Picking a crystal by density among crystals that contain lithium

Among 12 crystals that contain lithium, I looked for one with a density of 3.99 g/cm³, give or take 0.20 g/cm³. Each candidate was calculated separately with SevenNet-l3i5 in SevenNet 0.13.0. Here are the candidates with their known mean atomic mass:

```json
[
  {"candidate": "NaLiO2 (P3m1)", "mean atomic mass (u)": 15.48},
  {"candidate": "BaLiF3 (cubic perovskite)", "mean atomic mass (u)": 40.25},
  {"candidate": "LiNbMnO4 (P4_322)", "mean atomic mass (u)": 31.25},
  {"candidate": "Li2ZnSiS4 (Pmn2_1)", "mean atomic mass (u)": 29.45},
  {"candidate": "Na2LiAsO4 (P-6m2)", "mean atomic mass (u)": 23.98},
  {"candidate": "Li4ZrS3O (Cmc2_1)", "mean atomic mass (u)": 25.68},
  {"candidate": "Li2AuAsTe4 (P-42m)", "mean atomic mass (u)": 99.52},
  {"candidate": "LiAlO2 (P4_12_12)", "mean atomic mass (u)": 16.48},
  {"candidate": "SrLi2Ta2O7 (I4/mmm)", "mean atomic mass (u)": 47.95},
  {"candidate": "KLiTa2O6 (Fm-3m)", "mean atomic mass (u)": 50.39},
  {"candidate": "NaLiS (half-Heusler)", "mean atomic mass (u)": 20.66},
  {"candidate": "LiZrNbAg (Pmm2)", "mean atomic mass (u)": 74.73}
]
```

The earlier results for crystals that contain lithium point to a trend: a higher mean atomic mass mostly goes along with a higher density. That's what guides the choice here.

The first calculation is for BaLiF3. It gives 5.00 g/cm³.

That's too high, so next is a crystal with a lower mean atomic mass: Li4ZrS3O, at 25.68 u. It gives 2.37 g/cm³.

The linear estimate from the last two results is a mean atomic mass of about 34.65 u. LiNbMnO4 comes closest among those left, with 31.25 u, and gives 4.29 g/cm³.

A straight-line fit to the last two points suggests a mean atomic mass of about 30.38 u. That makes Li2ZnSiS4 (29.45 u) the best remaining pick, and it comes out at 2.47 g/cm³.

After four runs, I have to report that the search came up empty. The results and the search rule both point to a mean atomic mass somewhere between 29.45 u and 31.25 u, and there's no untried candidate in that interval. LiNbMnO4's value of 4.29 g/cm³ was the nearest we got.